This part of the data set looks for a crystal among 12 crystals that contain zinc whose effective electron mass is 0.13 mₑ, to within 0.02 mₑ. Candidates are calculated one after the other with LDA in SIESTA 5.4.2. The calculations start from crystal structures that had previously been relaxed with r2SCAN. Values of the minimum direct gap for all candidates, taken from earlier calculations, appear in the following table.

| candidate | minimum direct gap (eV) |
|---|---|
| Zn4AlInO7 (P6_3/mmc) | 1.437 |
| Mg3ZnS4 (C2/m) | 1.834 |
| Zn2SiO4 (Pbam) | 2.595 |
| Sc4ZnCdO8 (F-43m) | 2.960 |
| Mg6ZnO7 (I4/mmm) | 3.806 |
| ZnAg2SnS4 (Pmn2_1) | 0.364 |
| ZnCO3 (R-3c) | 4.793 |
| Zn2SeS (Cm) | 1.668 |
| Ta2Zn4O9 (P-3c1) | 3.130 |
| ZnH8Br2N4 (C2/m) | 4.335 |
| Zn2SnF6 (P-62m) | 3.452 |
| Zn2Cd2SeS3 (P3m1) | 1.145 |

Since earlier results for crystals that contain zinc show that those with a larger minimum direct gap mostly also have a larger effective electron mass, the minimum direct gap served as a guide in choosing the next candidate. A first calculation, for Zn2SnF6, returns 0.48 mₑ. To bring the value down, the search turns to Zn2Cd2SeS3, which has a smaller minimum direct gap of 1.145 eV. Its result is 0.12 mₑ. That result matches the target of 0.13 mₑ, so this crystal is the one that was sought.